# Finding the pressure that gives HfO2 (fluorite) a target minimum direct gap

At what pressure does HfO2 (fluorite) reach a minimum direct gap of 3.784 eV, to within 0.005 eV? Calculations with PBEsol in Quantum ESPRESSO 7.5 can settle this. For this one, runs can be done at 0, 4, 8 and 12 GPa and nowhere in between.

The first run, at 8 GPa, gives 3.855 eV.
Too high, but a single run doesn't show the trend. A second run at 4 GPa gives 3.820 eV.
A straight line through the last two runs reaches the target at about −0.1 GPa. The nearest available setting is 0 GPa, which gives 3.784 eV.
That meets the target within the tolerance, and the search ends here.